# Screening of crystals of space group P4/mmm by Debye temperature

A Debye temperature of 365.6 K, within 10.0 K, is the target of this search among 12 crystals of space group P4/mmm. For each candidate, the Debye temperature is obtained from a separate MACE-MPA-0 calculation in MACE 0.3.16. For each candidate, the mean nearest-neighbour distance obtained in earlier calculations is shown below.

| candidate | mean nearest-neighbour distance (Å) |
|---|---|
| FeCo6Pt7 | 2.6662 |
| BaEuO2 | 2.6923 |
| TiCo2Ag | 2.6054 |
| CuPdIr4 | 2.5848 |
| BaGe2PbO6 | 2.1287 |
| Sr2AlBiO6 | 2.1223 |
| EuZrSO2 | 2.3586 |
| TaCo2Ru | 2.6404 |
| CaMgV2P4 | 2.5757 |
| Cs2NaLaCl6 | 3.0058 |
| Ba2ZrRuO6 | 2.2231 |
| NbSiCN | 2.1805 |

For crystals of space group P4/mmm, it is known from earlier results that a larger mean nearest-neighbour distance is mostly accompanied by a lower Debye temperature. This trend is used to select the next candidate.

As the first candidate, Ba2ZrRuO6 is calculated, and its Debye temperature comes out as 472.8 K. This result is above the target, so a crystal with a larger mean nearest-neighbour distance is taken next: CaMgV2P4, whose mean nearest-neighbour distance is 2.5757 Å. It gives 448.6 K. A larger mean nearest-neighbour distance is sought in the next candidate because the last result lies above the target. This leads to FeCo6Pt7, with 2.6662 Å, which gives 368.7 K. The search ends here, since this crystal reaches the target of 365.6 K within the tolerance after three runs.